The band gap of crystals that contain potassium and a search for a chosen value

Which of 10 crystals that contain potassium has a band gap of 1.3 eV, within 0.2 eV? To find out, we calculate the band gap with PBE in FLEUR, one candidate at a time. Before these calculations, the structures had been relaxed with another method, PBEsol. Here are the candidates with their mean atomic mass, which is known in advance.

| candidate | structure | mean atomic mass (u) |
|---|---|---|
| KF | rock salt | 29.0 |
| K2AlF5 | P4/mmm | 25.0 |
| RbKO | P4/nmm | 46.9 |
| K2O | antifluorite | 31.4 |
| K2SnAs2S6 | P-3 | 49.0 |
| KAlMo2O8 | P-3m1 | 32.2 |
| K3Sb | Fm-3m | 59.8 |
| KAlAgF5 | Pmmm | 33.6 |
| KZn2Ga | F-43m | 59.9 |
| K2CuBiI6 | Fm-3m | 111.2 |

To choose among the candidates, we relied on a trend seen in earlier results for crystals that contain potassium: a higher mean atomic mass mostly goes with a smaller band gap. Our first choice is KAlAgF5, with a calculated band gap of 3.2 eV. That lies above the target, so we move to K2SnAs2S6, which has a higher mean atomic mass of 49.0 u. The calculation gives 1.3 eV. This is the crystal we were looking for, so the search ends here after two runs.